# The band gap of Sb2Se3 (Pnma) as a function of strain along [001] under uniaxial stress

We ask at which strain along [001] under uniaxial stress the band gap of Sb2Se3 (Pnma) reaches 0.565 eV, within 0.010 eV, and answer with PBE+D3(BJ) calculations in GPAW with local orbitals. Runs are available at -4.5, -3, -1.5 and 0 % and at no other setting.

Our first run uses 0 % and returns 0.777 eV. The opening run at the edge of the range returns a value above the target. That leaves settings on one side only, and −1.5 % comes next, with a result of 0.727 eV. The step helps but not enough. A run further on, at −3 %, returns 0.652 eV. Drawing a straight line through the last two results places the target near −4.7 %. We take −4.5 %, the nearest setting we can use, and obtain 0.567 eV. This falls inside the tolerance, and no further run is needed.